To find the pressure that gives BaLa3Sb3S (P-6m2) a density of 5.57 g/cm³ within 0.03 g/cm³, I ran a series of PET-OMat-S calculations with UPET 0.3.1. I could run the calculations only at the following settings: 0, 1.5, 3 and 6 GPa.

I began at 0 GPa, which gave 4.94 g/cm³.

The last result was too low, and because pressure raises the density, the following run used 1.5 GPa. It returned 5.12 g/cm³.

The last two runs, joined by a straight line, point to about 5.3 GPa. I therefore calculated at 6 GPa and obtained 5.58 g/cm³.

This is within the tolerance, so the search ended there after three runs.